Using MACE 0.3.16 with MACE-MPA-0, we search for the pressure at which the lattice parameter a of NbPbNO2 (P4/mmm) equals 4.065 Å within 0.004 Å. The set of available settings is limited to 0, 3, 6 and 12 GPa.

Starting at 3 GPa, we obtain 4.078 Å.
The value so far is too high. Since pressure usually shortens the lattice parameters, the next setting should be 6 GPa, which gives 4.056 Å.
Although 4.065 Å falls between the results for 3 GPa and 6 GPa, neither is close enough, and there is no setting between them to try. We therefore report 6 GPa, at 4.056 Å, as the closest. Interpolating linearly between the two suggests the target would be reached at about 4.8 GPa.